**Finding the strain along [0001] under uniaxial stress that gives GaInCu2O4 (P-6m2) a chosen mean nearest-neighbour distance**

The aim is to find the strain along [0001] under uniaxial stress at which GaInCu2O4 (P-6m2) has a mean nearest-neighbour distance of 1.923 Å, within 0.001 Å. The runs were made with BLYP+D3(BJ) in SIESTA. For this question the available settings are -0.75, 0, +0.75 and +1.5 %. No other values can be computed.

The search starts at 0 %, with a result of 1.931 Å. Here the value is too high, and stretching a crystal usually moves its atoms apart. This points to −0.75 % as the next setting, which yields 1.923 Å. The result lies within the tolerance, and the search stops here.